Among single layers: a crystal with a specified ionisation energy

The aim is to find, among 12 single layers, one with an ionisation energy of 5.095 eV, to within 0.200 eV. The ionisation energy is calculated with HSE06 in Quantum ESPRESSO, one candidate at a time. All structures were relaxed with r2SCAN before these calculations. For each candidate, the band gap from earlier calculations is as follows.

| candidate | band gap (eV) |
|---|---|
| CdCl2 | 5.166 |
| HfS3 | 1.840 |
| ZrS3 | 2.066 |
| CdH2O2 | 3.701 |
| ZnBr2 | 4.661 |
| ZrBr2 | 1.150 |
| YCl3 | 6.459 |
| CaH2O2 | 5.158 |
| ZnH2O2 | 3.865 |
| ZnCoBr4 | 3.085 |
| NiH2O2 | 2.953 |
| HfBr2 | 1.394 |

The choice is guided by earlier results for single layers: where the band gap is larger, the ionisation energy is mostly higher too.

1. First comes NiH2O2. Its ionisation energy is 3.943 eV.
2. The last result is too low, so a crystal with a larger band gap comes next: ZnH2O2, at 3.865 eV. It gives 5.012 eV.

Target met: ZnH2O2 gives 5.012 eV, after two runs in all.